For 11 crystals of space group P2 that contain oxygen, the question is which one reaches a minimum direct gap of 2.826 eV within 0.030 eV. One candidate after another is calculated with PBEsol, using SIESTA. Values of the formation energy, taken from earlier calculations, are shown for every candidate in the table.

| candidate | formation energy (eV/atom) |
|---|---|
| LaScTaNbO8 | -3.28 |
| LaLuTaNbO8 | -3.33 |
| ZrHfGe2O8 | -2.53 |
| Li6SbAsO8 | -1.87 |
| TaNbAl2O8 | -2.98 |
| LaYTaNbO8 | -3.36 |
| Lu2TaNbO8 | -3.32 |
| Sc2TaNbO8 | -3.29 |
| ZrSiGeO6 | -2.43 |
| Li6NbAsO8 | -2.21 |
| SiGeSnO6 | -1.71 |

Earlier results for crystals of space group P2 that contain oxygen show that those with a higher formation energy mostly have a smaller minimum direct gap, and this guides the choice.

The first candidate is ZrHfGe2O8, with a calculated minimum direct gap of 3.255 eV. A higher formation energy is needed after this high result, and Li6SbAsO8, at -1.87 eV/atom, is calculated next, giving 2.806 eV. The result matches the target of 2.826 eV within the tolerance, so this is the crystal that was looked for.